### The pressure at which GaInAs2 (P-4m2) reaches the wanted density

We looked for the pressure that brings the density of GaInAs2 (P-4m2) to 5.55 g/cm³, with a tolerance of 0.02 g/cm³, using PET-MAD-S 1.6 in UPET 0.3.1. The runs were limited to 0, 1.5, 3, 4.5 and 6 GPa, so no other settings were available to us.

At 0 GPa, the result is 5.43 g/cm³. Our current value is too low. From physics we expect that pressure raises the density. Following that, we chose 3 GPa, and it gave 5.69 g/cm³. The linear estimate from the last two runs is about 1.4 GPa. We used 1.5 GPa, the nearest available setting, which gives 5.56 g/cm³. That lies within the tolerance of the target, so no more runs are needed.